Calculations with PBEsol, run in GPAW, are used to find the strain along [010] under uniaxial stress that brings the band gap of Si3SnO8 (C2/m) to 3.564 eV, allowing 0.020 eV either way. The choice is limited, as the calculations can be carried out only at -3, -2, -1 and 0 %.

A first calculation at 0 % comes out at 3.341 eV. The search began at an extreme setting, and the result came out too low. That leaves settings on one side only. Trying -2 % next gives 3.558 eV. That is within the tolerance, so the search stops here.